Here it is shown how the biaxial strain in the (001) plane can be found at which the volume per atom of Cs3CoBr5 (I4/mcm) equals 42.182 Å³ to within 0.090 Å³. Each run is a calculation with SevenNet-0 in SevenNet 0.13.0. Runs are restricted to a fixed set of settings, namely -2, -1, 0, +1 and +2 %.

First, the calculation is run at 0 %, giving 41.526 Å³. A value that is too low has been obtained. As stretching a crystal usually gives it more volume, the next run is made at +1 %. This run yields 41.992 Å³.

The target has not yet been reached, although the last step went the right way. A run further on, at +2 %, gives 42.462 Å³. The target of 42.182 Å³ lies between the results for the neighbouring settings +1 % and +2 %, but neither result is within the tolerance. No setting meets the target. The closest is +1 %, with 41.992 Å³. A straight line between the two results reaches the target at about +1.4 %.